This section searches 12 crystals that contain caesium for one with a maximum atomic spin moment of 2.257 μB within 0.100 μB. Each candidate's maximum atomic spin moment is calculated in turn with PBE, using GPAW 26.7.0. The volume per atom of each candidate is known from earlier calculations and is listed below.

| candidate | structure | volume per atom (Å³) |
|---|---|---|
| Cs2ReCl6 | Fm-3m | 32.7 |
| CsMo2O6 | Fd-3m | 15.6 |
| CsKMnH6 | F-43m | 18.2 |
| Cs2MoCl6 | Fm-3m | 32.6 |
| CsCuCl3 | P6_3/mmc | 28.2 |
| CsNaMnH6 | F-43m | 16.7 |
| CsMnI3 | P6_3/mmc | 42.3 |
| CsCrP2Se7 | C2 | 31.7 |
| Cs2ZrCu3F12 | R-3m | 17.8 |
| Cs2CuF6 | Fm-3m | 21.1 |
| Cs2MnFeS4 | Imm2 | 29.8 |
| Cs4MnCoS4 | I222 | 33.3 |

For crystals that contain caesium, previous results indicate that the maximum atomic spin moment is mostly larger where the volume per atom is larger, and the search makes use of this. First to be calculated is Cs2CuF6, with a maximum atomic spin moment of 0.482 μB. Since the result is below the target, Cs2ReCl6 is chosen next for its larger volume per atom of 32.7 Å³. Its result is 2.198 μB. This meets the target of 2.257 μB to within tolerance, and the search among the crystals ends.